In this example we search 11 crystals that contain carbon for one with an effective hole mass of 0.61 mₑ, within 0.07 mₑ. Each candidate's effective hole mass is calculated in turn with PBE in Quantum ESPRESSO. From earlier calculations we already know the band gap of each candidate:

```json
[
  {"candidate": "Si3CO8 (C2)", "band gap (eV)": 5.8},
  {"candidate": "SiGeC14 (Imm2)", "band gap (eV)": 1.6},
  {"candidate": "Si5PbC6 (P31m)", "band gap (eV)": 2.0},
  {"candidate": "CaZnC2O6 (R-3)", "band gap (eV)": 4.0},
  {"candidate": "Si3CO8 (P3)", "band gap (eV)": 5.6},
  {"candidate": "LiGaC (P6_3/mmc)", "band gap (eV)": 1.1},
  {"candidate": "SrCN2 (R-3m)", "band gap (eV)": 3.2},
  {"candidate": "TiC2O6 (C222)", "band gap (eV)": 2.7},
  {"candidate": "SiCO4 (C222_1)", "band gap (eV)": 6.4},
  {"candidate": "SiC (zinc blende)", "band gap (eV)": 1.4},
  {"candidate": "Si5SnC6 (P3m1)", "band gap (eV)": 0.8}
]
```

Among crystals that contain carbon, a larger band gap has mostly gone with a larger effective hole mass in earlier results, and this helps us decide what to try next.

The search starts with Si3CO8 (P3), for which we obtain 1.79 mₑ. That is too high, so we pick a crystal with a smaller band gap: TiC2O6, whose band gap is 2.7 eV. It gives 2.24 mₑ. With TiC2O6, we have moved away from the target despite the rule of thumb. The band gap alone does not decide the result, and we carry on searching. We are above the target, so we go to Si5SnC6, whose band gap is smaller at 0.8 eV. This gives 0.61 mₑ. This lies within the tolerance, so we have found our crystal after three runs.